The question is at what biaxial strain in its plane the density of states near the Fermi level of TaSeS (single layer) reaches 0.889 states/eV per atom, to within 0.004 states/eV per atom. It is answered by calculations with PBE in VASP 6.6.1. Only 0, +1, +2 and +4 % are on offer as run settings.

A first calculation at 0 % comes out at 0.806 states/eV per atom. Value too low on the first run, at the limit of the range. With only one side left to try, +2 % is the obvious next step. It returns 0.838 states/eV per atom.

On a straight line through the last two results, the target would lie at about +5.2 %. The nearest setting to hand is +4 %. It gives 0.888 states/eV per atom. This meets the target of 0.889 states/eV per atom to within the tolerance, and the search ends.